Finding the strain along [010] under uniaxial stress that gives ZrTiPb2O6 (Amm2) the wanted volume per atom

The goal is a volume per atom of 14.53 Å³, within 0.01 Å³, for ZrTiPb2O6 (Amm2). The setting to adjust is the strain along [010] under uniaxial stress, and each run uses PET-OMat-S in UPET. You may choose from -2, -1, 0, +1 and +2 %, and no other settings are possible.

The search begins at 0 %, which gives 14.33 Å³. This is too low, and a single run does not show which way to go, so a second run is made at +1 %. It gives 14.29 Å³. That moved away from the target. Turning to the other side, a run at -2 % gives 14.52 Å³. At -2 %, with 14.52 Å³, the target of 14.53 Å³ is met. The search took three runs.